Using PBEsol in Quantum ESPRESSO, I calculate the electron affinity of 12 sheets that contain iodine one at a time until one reaches 4.520 eV within 0.090 eV.

The table gives the band gap of each candidate, taken from earlier calculations.

| candidate | band gap (eV) |
|---|---|
| NaGaI4 | 1.01 |
| SnPb3I8 | 2.08 |
| GeSnPb6I16 | 2.04 |
| LiIO4 | 2.57 |
| ZnI2 | 1.96 |
| NaAlI4 | 1.75 |
| NaScI4 | 1.53 |
| NaInI4 | 1.48 |
| PbI2 | 2.47 |
| ZrHfP2ICl | 1.07 |
| MgI2 | 3.61 |
| CaMg2I6 | 3.60 |

For sheets that contain iodine, earlier results link a larger band gap to a lower value of electron affinity in most cases. I pick candidates with this in mind.

I start with NaInI4, which gives 4.786 eV. Above the target. A crystal with a larger band gap comes next, NaAlI4 with 1.75 eV, giving 4.128 eV. A straight line through the last two results puts the target at a band gap of about 1.59 eV. Of the candidates left, NaScI4 comes nearest, with 1.53 eV, and it gives 4.566 eV. The result lies within the tolerance, so this crystal is the one sought.